# Selecting crystals of space group I4_1/amd that contain oxygen by their heat capacity at 300 K

We sought the crystal among 14 crystals of space group I4_1/amd that contain oxygen whose heat capacity at 300 K is 19.62 J/(K·mol of atoms), within 0.10 J/(K·mol of atoms). The heat capacity at 300 K was calculated for one candidate at a time with PET-OMAD-S in UPET.

The following table lists the mean atomic mass, which is known for every candidate.

```
candidate  mean atomic mass (u)
SnSiO4                     35.1
YPO4                       30.6
LuPO4                      45.0
ScPO4                      23.3
LuAsO4                     52.3
YAsO4                      38.0
GeO2                       34.9
CaWO4                      48.0
ScAsO4                     30.6
HfSiO4                     45.1
YTaO4                      55.6
ZrCO4                      27.9
LiInO2                     38.4
ZrTiO4                     33.8
```

Among crystals of space group I4_1/amd that contain oxygen, a higher mean atomic mass mostly goes with a higher heat capacity at 300 K, according to earlier results. We use this to guide the search. For the first candidate, CaWO4, the heat capacity at 300 K came out as 19.35 J/(K·mol of atoms). The value was too low. The next candidate, LuAsO4, has a higher mean atomic mass of 52.3 u, and it gave 19.15 J/(K·mol of atoms). The value for LuAsO4 moved away from the target, which the rule of thumb did not predict. Other factors besides the mean atomic mass are involved. Since the value was below the target, we chose a crystal with a higher mean atomic mass. The choice was YTaO4, at 55.6 u, which gave 19.56 J/(K·mol of atoms). It is therefore the crystal that was looked for. The search required three runs.